The task is to find which of 11 crystals of space group Cmcm has a formation energy of −3.1450 eV/atom, within 0.1000 eV/atom. For this, the formation energy of one candidate after another is calculated with HSE06, using the unnamed code. The table below gives the mean nearest-neighbour distance for each candidate, as obtained in earlier calculations.

| candidate | mean nearest-neighbour distance (Å) |
|---|---|
| Ti2Ta | 2.782 |
| Zr2HfAlN | 2.378 |
| MgTi2O5 | 1.879 |
| MgSiO3 | 1.839 |
| ZrPb2 | 3.080 |
| ZrGe2 | 2.676 |
| ZrSn2 | 2.965 |
| TiAlAg2 | 2.804 |
| NiMoO4 | 1.797 |
| BaAsF | 2.589 |
| VGa | 2.536 |

Among crystals of space group Cmcm, a larger mean nearest-neighbour distance has mostly been found together with a higher formation energy in earlier results. The search is guided by this rule.

A value of −0.4524 eV/atom is obtained for ZrSn2, the first candidate.

A smaller mean nearest-neighbour distance should bring the value down, so MgTi2O5 is chosen, with 1.879 Å. Its result is −3.1576 eV/atom.

With this crystal the target is reached, so no further candidates need to be calculated.